To find the biaxial strain in the (010) plane at which the volume per atom of TiW (Cmmm) comes to 17.42 Å³ (within 0.03 Å³), I did a series of EAM calculations with LAMMPS. Only 0, +1, +2 and +3 % are available as settings for these runs.

The run at +2 % came first, with 17.22 Å³.

With the current value too low, and given that stretching a crystal usually gives it more volume, the sensible next step was +3 %. It produced 17.43 Å³.

With that, the target of 17.42 Å³ is met within the tolerance, and the search is done.

Exactly 17.42 Å³ should lie at about +2.95 %, interpolating between the runs.